This search concerns MgSiN2 (I-42d). We want the strain along [001] under uniaxial stress at which its transverse strain is −0.40 %, within 0.04 %. All runs use revPBE in SIESTA. Pick the setting from this list: -1, -0.5, +0.5 and +1 %. Other values cannot be run.

The search starts at +0.5 %, with a result of −0.19 %.

The current value is too high. Because a crystal that is stretched in one direction usually shrinks across it, the next setting is +1 %. This run gives −0.38 %. This lies within the tolerance. The search took two runs.